Among 14 crystals that contain magnesium, we seek a maximum zone-centre phonon frequency without LO shift of 613.51 cm⁻¹, allowing a deviation of 40.00 cm⁻¹. Calculations with MACE-MPA-0 in MACE proceed one candidate at a time.

The following table gives, for every candidate, the bulk modulus known from earlier calculations.

```
candidate           bulk modulus (GPa)
MgNb2S4 (Pnnm)                    89.1
MgAu4Sn (F-43m)                   84.3
MgAgBO3 (P6_3/mmc)               114.9
MgHfB2O6 (R-3)                   132.7
MgCd2Co3O6 (P3m1)                118.4
MgZnCd2S4 (P222_1)                55.7
NaMg14Ta (P-6m2)                  38.6
Mg2CdHg3O6 (C2/m)                 86.5
Mg6TeSe4S (P3m1)                  45.7
MgTeO (R3)                        53.8
Mg2Zn2CdSe5 (Imm2)                47.9
Mg2ZnCdSe4 (R-3m)                 63.5
Mg2ScCuS4 (I-42m)                 59.1
Mg8TeSe3S4 (P3m1)                 49.3
```

Within crystals that contain magnesium, a crystal with a higher bulk modulus mostly also has a higher maximum zone-centre phonon frequency without LO shift, according to earlier results. The choice of the next candidate rests on this.

1. A first calculation, for Mg2Zn2CdSe5, returns 300.26 cm⁻¹.
2. The value lies below the target. We therefore choose Mg2CdHg3O6, with a higher bulk modulus of 86.5 GPa, and obtain 635.95 cm⁻¹.

The result meets the target of 613.51 cm⁻¹, so this crystal is the one sought.